**Search over thickness of a film with (10-10) faces for a target mean nearest-neighbour distance of PdPtSi (P-62m)**

At which thickness of a film with (10-10) faces does the mean nearest-neighbour distance of PdPtSi (P-62m) reach 2.4141 Å, within 0.0010 Å? Calculations with PET-OMat-S in UPET 0.3.1 are used to find it. No settings other than 5.6, 11.2, 16.8 and 22.4 Å can be run.

The search begins at 11.2 Å, which gives 2.4301 Å. The value is too high, and a single point gives no direction. A second run at 5.6 Å gives 2.4144 Å. This matches the target within tolerance. Two runs in total.